### Finding the biaxial strain in the (010) plane that gives TaWMo4P6 (Pmm2) a chosen density

This search uses PBEsol in VASP 6.6.1 to find the biaxial strain in the (010) plane at which TaWMo4P6 (Pmm2) reaches a density of 8.815 g/cm³ within 0.020 g/cm³. Runs were not possible at arbitrary settings. We could use -1.6, -0.8, 0, +0.8 and +1.6 % and no others.

At 0 %, the starting point, the calculation yields 8.994 g/cm³. The result so far is too high. Since stretching a crystal usually lowers its density, the next setting should lie on the side that corrects this, so we ran +1.6 %, which gave 8.804 g/cm³. This result meets the target within the tolerance, so we stopped the search at this point.